Question: at which share of Mg replaced by Cd does the mean nearest-neighbour distance of MgZnSeS (P3m1) reach 2.432 Å, within 0.001 Å? We answer it with calculations using PET-OMAD-S in UPET. The available settings are 0, 33.3, 66.7 and 100 %. There are no runs at any other setting.

At 100 %, the result is 2.441 Å.

Too high at an extreme setting means the search can only move one way. The next run uses 33.3 % and returns 2.424 Å.

A linear estimate from the last two runs gives about 65 %. The closest available setting is 66.7 %, and it gives 2.432 Å.

That is close enough to 2.432 Å, within the tolerance, so the search ends after three runs.

The table lists every run described above, in the order in which they were made.

| share replaced (%) | mean nearest-neighbour distance (Å) |
|---|---|
| 100 | 2.441 |
| 33.3 | 2.424 |
| 66.7 | 2.432 |